Among 11 crystals that contain calcium, we look for one with a volume per atom of 20.2 Å³ ± 0.6 Å³. Candidates are calculated one by one with SCAN in GPAW. For all candidates, the mean atomic mass is already available:

```
candidate            mean atomic mass (u)
Ca2SeS (P4/mmm)                      47.8
CaGa2 (cubic Laves)                  59.8
CaTaNO2 (P4/mmm)                     53.4
CaCdAsCl (P-6m2)                     65.7
BaCaZr2O6 (Fm-3m)                    45.6
CaPd (CsCl type)                     73.2
CaC2 (I4/mmm)                        21.4
Cs2CaZnBr6 (Fm-3m)                   85.1
CaCd (CsCl type)                     76.2
CaZrIn3Sn3 (P4mm)                   104.0
Ca2Zn2SeS3 (P3m1)                    48.3
```

The choice uses a trend from earlier results for crystals that contain calcium: where the mean atomic mass is higher, the volume per atom is mostly larger.

1. First candidate: CaTaNO2, with 12.7 Å³.
2. Since the value is too low, the next candidate has a higher mean atomic mass: CaCd, with 76.2 u. Result: 27.2 Å³.
3. Drawing a straight line through the last two results gives a mean atomic mass of about 65.2 u. The closest remaining crystal is CaCdAsCl, at 65.7 u, with 28.3 Å³.
4. Here the rule of thumb fails: CaCdAsCl moved the result away from the target. Mean atomic mass is not the whole story. The search goes on. To lower the result, the next crystal has a lower mean atomic mass: CaGa2, 59.8 u, giving 20.3 Å³.

This matches the target of 20.2 Å³, so this crystal is the one sought. The search ends after four runs.